At what biaxial strain in the (001) plane is the density of TiFe2Sn (Heusler) equal to 8.796 g/cm³, within 0.008 g/cm³? We settle this with PBEsol calculations in VASP 6.6.1. Calculations can be done at -1.5, -1, -0.5 and 0 % and at no other settings.

The first run, at -1 %, gives 8.848 g/cm³. So far the result is too high. We know that stretching a crystal usually lowers its density. That points us to -0.5 %, and this run gives 8.793 g/cm³.

This is within the tolerance, and no further runs are needed. For exactly 8.796 g/cm³, interpolation between the runs gives about -0.527 %.